The share of As replaced by P at which ThAsTe (P4/nmm) reaches the target mean nearest-neighbour distance

For ThAsTe (P4/nmm), the mean nearest-neighbour distance is to be brought to 3.0438 Å, within 0.0020 Å, by varying the share of As replaced by P. Calculations with PBEsol in the unnamed code supply the values. The accessible settings are limited to 0, 25, 50, 75 and 100 %.

A first calculation at 75 % yields 3.0125 Å. Since the value is too low and one run cannot indicate the direction, 50 % is tried next and gives 3.0450 Å. With the target at 3.0438 Å, the result falls within the tolerance. The search therefore stops.